### Search across crystals of three elements for a given degree of spin polarisation near the Fermi level

This workflow searches 16 crystals of three elements for a degree of spin polarisation near the Fermi level of 53 %, accepting results within 3 %. Each candidate is calculated in turn with r2SCAN in GPAW 26.7.0.

Below, the candidates are listed together with their mean atomic mass, which is known beforehand.

\begin{tabular}{lr}
\hline
candidate & mean atomic mass (u) \\
\hline
MnNi2Sb (Heusler) & 73.5 \\
ZnCuO2 (I-42d) & 40.2 \\
MnAlCu2 (Heusler) & 52.3 \\
NbVO4 (Cmmm) & 34.6 \\
MnInCo2 (Heusler) & 71.9 \\
NiBiO3 (R3m) & 63.1 \\
BaCuO2 (Pmma) & 58.2 \\
MnGaPd2 (Heusler) & 84.4 \\
Cu3BiO4 (I-42m) & 58.0 \\
NiMoSi (half-Heusler) & 60.9 \\
MnFePt6 (P4/mmm) & 160.2 \\
Hf4CrN5 (I4/m) & 83.6 \\
MnInCu2 (Heusler) & 74.2 \\
LaFeCo (Imma) & 84.6 \\
ZnCo3C (Pm-3m) & 50.8 \\
FeCoB (Fmmm) & 41.9 \\
\hline
\end{tabular}

The search draws on a trend seen in earlier results for crystals of three elements, where a higher mean atomic mass mostly comes with a lower degree of spin polarisation near the Fermi level.

First, MnNi2Sb is calculated, giving 14 %. Since the value is too low, NbVO4 is tried next because of its lower mean atomic mass of 34.6 u. Its result is 93 %. A linear estimate from the last two results suggests a mean atomic mass of roughly 54.3 u. The nearest remaining candidate is MnAlCu2, at 52.3 u, which yields 9 %. Linear estimate for the mean atomic mass at the target: about 43.0 u. Nearest remaining candidate: FeCoB, at 41.9 u, giving 58 %. As the value exceeds the target, a crystal with a higher mean atomic mass is chosen next. This is ZnCo3C, at 50.8 u, and the result is 51 %. The search stops at ZnCo3C, which gives 51 % and so meets the target of 53 % after five runs.